The aim of this experiment is to find the pressure at which BeSe (zinc blende) has a mean nearest-neighbour distance of 2.201 Å, with a tolerance of 0.004 Å. The runs use PBEsol in GPAW 26.7.0. The possible settings for a run are limited to 0, 3, 6 and 12 GPa, so the answer has to be found among these values.

Run 1 is made at 0 GPa. It gives 2.226 Å. The value so far is too high. Since pressure usually brings the atoms closer together, the next run moves to 3 GPa, which gives 2.200 Å. That is within the tolerance, and no further run is needed. If the runs are interpolated, the setting for exactly 2.201 Å comes out at roughly 2.88 GPa.